# Finding a crystal with a chosen longitudinal speed of sound among crystals of space group Pmn2_1

Which of these 15 crystals of space group Pmn2_1 has a longitudinal speed of sound of 3.1 km/s, within 0.2 km/s? We calculate the longitudinal speed of sound with PET-MAD-S 1.6 in UPET, one candidate at a time. The mean atomic mass of all candidates is known beforehand and is given in the table.

\begin{tabular}{lr}
\hline
candidate & mean atomic mass (u) \\
\hline
ZrTiSn2 & 94.1 \\
Ca2Cl3F & 34.3 \\
Ga2InSbAsP & 80.3 \\
CuInS2 & 60.6 \\
Ag3AsSe4 & 89.3 \\
Sr2Ca2SiGe & 59.4 \\
ZrHfSi2 & 81.5 \\
Mg2GaAgSe4 & 67.8 \\
InCd2AgS4 & 72.0 \\
GaAlP2 & 39.7 \\
HgCdSe2 & 117.7 \\
GaAlN2 & 31.2 \\
Li3BiO4 & 36.7 \\
SiCN2 & 17.0 \\
NbMoS4 & 52.8 \\
\hline
\end{tabular}

The search is guided by a trend seen in earlier results for crystals of space group Pmn2_1, where a higher mean atomic mass mostly goes with a lower longitudinal speed of sound.

The first candidate is GaAlP2, and its longitudinal speed of sound comes out as 6.7 km/s.

Too high. We therefore choose ZrHfSi2, with a higher mean atomic mass of 81.5 u, and obtain 5.7 km/s.

The result is above the target, so the next candidate should have a higher mean atomic mass. We take HgCdSe2, whose mean atomic mass is 117.7 u, and get 3.2 km/s.

So this crystal fits the target within the tolerance, and we stop here.